The aim is to find, among 11 crystals of space group Imm2, one with a band gap of 2.046 eV to within 0.100 eV. Each candidate was calculated in turn with rSCAN in VASP. All structures were relaxed with PBEsol before these calculations.

The candidates with their known mean atomic mass:

| candidate | mean atomic mass (u) |
|---|---|
| Al2Ga3As5 | 63.8 |
| Al2Ga3N5 | 33.3 |
| PtReTe2S2 | 116.8 |
| GaB2N3 | 22.2 |
| BaSrZr2O6 | 50.3 |
| ZrTiNbN3 | 45.7 |
| HfTiCrN3 | 53.4 |
| GaIn4P5 | 68.4 |
| Al2Ga3Sb5 | 87.2 |
| CaTi2PbO6 | 43.9 |
| Al2Ga3P5 | 41.8 |

Earlier results for crystals of space group Imm2 suggest that the band gap is mostly smaller where the mean atomic mass is higher, and the search uses this as a guide.

1. The search starts with ZrTiNbN3, giving 0.000 eV.
2. Below the target, hence a lower mean atomic mass: GaB2N3, with 22.2 u, gives 3.389 eV.
3. The last two results, taken on a straight line, point to a mean atomic mass near 31.5 u. Next is Al2Ga3N5, closest at 33.3 u. It gives 3.097 eV.
4. Above the target, hence a higher mean atomic mass: CaTi2PbO6, with 43.9 u, gives 2.098 eV.

This is the crystal sought, so the search ends here.